Finding a crystal with a chosen minimum direct gap among films with (010) faces that contain nitrogen

Among 9 films with (010) faces that contain nitrogen, I looked for one with a minimum direct gap of 0.81 eV, within 0.03 eV. I calculated the minimum direct gap with r2SCAN in the unnamed plane-wave code, one candidate at a time.

From earlier calculations I already have the mean nearest-neighbour distance of every candidate. They are listed here:

```
candidate          crystal structure                    film  mean nearest-neighbour distance (Å)
Mg2TaN3(010)                    C2/m                   9.2 Å                                2.042
Ba2ZnAsN(010)                 P2_1/m                   6.2 Å                                2.236
Lu2YN3(010)                     Immm                   9.6 Å                                2.308
YSc3Ga2In3N9(010)                  –  7 Å, Ga at the surface                                2.181
Sc4AlInN6(010)                  C2/m                   9.4 Å                                2.066
Sc4AlN5(010)                    Immm                   8.9 Å                                2.145
Mg2ZnSi3N6(010)                   Cm                  13.8 Å                                1.764
Si2CN4(010)                   P2_1/m                   4.1 Å                                1.511
AlGa3P2N2(010)                    Cm                   5.3 Å                                1.992
```

The choice of candidates follows earlier results for films with (010) faces that contain nitrogen: there, those whose mean nearest-neighbour distance is larger mostly have a minimum direct gap that is smaller. I calculated Mg2ZnSi3N6(010) first. The result was 1.57 eV. Too high. I picked Ba2ZnAsN(010) next, with a larger mean nearest-neighbour distance of 2.236 Å, and obtained 0.58 eV. The last two results place the target at a mean nearest-neighbour distance of about 2.126 Å on a straight line. Nearest among the remaining crystals is Sc4AlN5(010) (2.145 Å), which gave 0.77 eV. That is too low, so I moved to a crystal with a smaller mean nearest-neighbour distance: Sc4AlInN6(010), at 2.066 Å. It gave 1.34 eV. After four runs, I stopped the search without a match. Judging from the results so far and the rule that guided the search, the wanted crystal should have a mean nearest-neighbour distance between 2.066 Å and 2.145 Å, but none of the untried candidates lies in that range. The closest result was that of Sc4AlN5(010), at 0.77 eV.